Target: an ionisation energy of 6.90 eV for NaBr (rock salt), within 0.01 eV. Setting to vary: thickness of a film with (110) faces. Each value is calculated with HSE06@PBE in GPAW 26.7.0. Before these calculations, the structures had been relaxed with PBEsol. Runs are possible only at 4.2, 8.4, 12.5 and 16.7 Å.

The search begins at 16.7 Å, where the value is 6.82 eV. As the first run was made at an end of the range and fell short, there is just one direction left to explore. Trying 8.4 Å gives 6.90 eV. That is close enough to 6.90 eV. We stop here.